This section searches 12 crystals of three elements for one whose minimum direct gap equals 1.602 eV, allowing a deviation of 0.200 eV. Each candidate is calculated separately in GPAW with revPBE. The calculations were performed on crystal structures that had first been relaxed with PBE.

Values of the mean atomic mass, available beforehand for every candidate, are collected in the table below.

| candidate | structure | mean atomic mass (u) |
|---|---|---|
| GeSiC2 | R3m | 31.18 |
| MgSiO3 | Ibam | 20.08 |
| BaSrF4 | R-3m | 50.16 |
| K2SnI6 | P4/mnc | 106.48 |
| K2SnCl6 | P4/mnc | 45.51 |
| Lu2Se2S | P-6m2 | 107.99 |
| TiGeO4 | Cmmm | 30.75 |
| HfSnO4 | P-4m2 | 60.20 |
| TlClO4 | F-43m | 50.64 |
| BeSO4 | I-4 | 17.51 |
| LaBiS3 | P3m1 | 88.81 |
| K2SnBr6 | P4/mnc | 75.15 |

In selecting candidates, use is made of the observation, based on earlier results for crystals of three elements, that a higher mean atomic mass is mostly associated with a smaller minimum direct gap.

The search begins with K2SnCl6, for which the calculation gives 2.726 eV.

This value is too high, so a crystal with a higher mean atomic mass is considered next: HfSnO4, whose mean atomic mass is 60.20 u. It gives 1.972 eV.

A linear estimate from the last two results puts the target near a mean atomic mass of 67.41 u. The closest remaining candidate is K2SnBr6 (75.15 u), which yields 1.625 eV.

With this result, the crystal sought has been found, the target of 1.602 eV having been met after three runs.